## Tuning the density of Mg3Sb2 (C2/m) by share of Sb replaced by As

To determine the share of Sb replaced by As that gives Mg3Sb2 (C2/m) a density of 3.51 g/cm³ (within 0.03 g/cm³), I performed calculations with PBEsol in VASP 6.6.1. The available data are limited to the settings 0, 25, 50, 75 and 100 %.

A first calculation at 25 % yields 3.95 g/cm³. The value is above the target, and a single run does not show which way to go. A second calculation at 0 % gives 4.07 g/cm³. I reversed course and ran at 50 %, on the other side, because the previous step had gone the wrong way. The result there is 3.81 g/cm³.

I continued in the same direction, to 75 %, since the previous step had not gone far enough. The result there is 3.68 g/cm³. The last step went in the right direction but not far enough, so I moved further, to 100 %. This gives 3.52 g/cm³. The result falls within the tolerance, and five runs were enough to reach it.

The following table gathers the runs described above in the order in which they were made.

| share replaced (%) | density (g/cm³) |
|---|---|
| 25 | 3.95 |
| 0 | 4.07 |
| 50 | 3.81 |
| 75 | 3.68 |
| 100 | 3.52 |